Tuning the volume per atom of CaHfTiPbO6 (I-4) by biaxial strain in the (110) plane

Goal: find the biaxial strain in the (110) plane at which the volume per atom of CaHfTiPbO6 (I-4) reaches 12.220 Å³, within 0.030 Å³. Calculated with PET-MAD-S 1.6+D3(BJ) in UPET. We can compute at -2, -1, 0, +1 and +2 % and at no other settings.

At 0 % the value is 12.394 Å³. Value too high at this point. Stretching a crystal usually gives it more volume, so we try −2 % next. The run gives 12.074 Å³. By a straight line through the last two points, the target lies at about −1.1 %. The run at −1 %, the closest setting available, gives 12.234 Å³. That is within the tolerance. We stop here.